# Selecting among crystals of four elements by minimum direct gap

Which of 12 crystals of four elements has a minimum direct gap of 6.3 eV, within 0.1 eV? To answer this, the minimum direct gap is calculated for one candidate at a time with HSE06 in Quantum ESPRESSO 7.5. All crystal structures were relaxed beforehand with PBEsol.

The mean atomic mass of each candidate is already known and is listed below.

\begin{tabular}{lrr}
\hline
candidate & structure & mean atomic mass (u) \\
\hline
Ba2ZrTiO6 & Amm2 & 51.0 \\
Ba2ZnWO6 & Fm-3m & 62.0 \\
K2CaC2O6 & R-3m & 21.7 \\
Ba2HfTiO6 & Amm2 & 59.7 \\
Ba2ScNbO6 & Amm2 & 50.9 \\
LiZnPS4 & I-4 & 33.1 \\
K2MgC2O6 & R-3m & 20.2 \\
KLaTi2O6 & P4/mmm & 37.0 \\
La2YCu3O6 & C2/m & 54.4 \\
AgCNO & R3m & 37.5 \\
LiCNO & R3m & 12.2 \\
KPCO & R3m & 24.5 \\
\hline
\end{tabular}

For crystals of four elements, previous results indicate that the mean atomic mass and the minimum direct gap tend to move in opposite directions, a higher mean atomic mass mostly accompanying a smaller minimum direct gap. The next candidate is chosen with this in mind.

First, LiZnPS4 is calculated, giving a minimum direct gap of 4.2 eV.

Too low, so the search moves to a lower mean atomic mass. LiCNO, at 12.2 u, yields 6.4 eV.

The crystal sought has therefore been found, after two runs.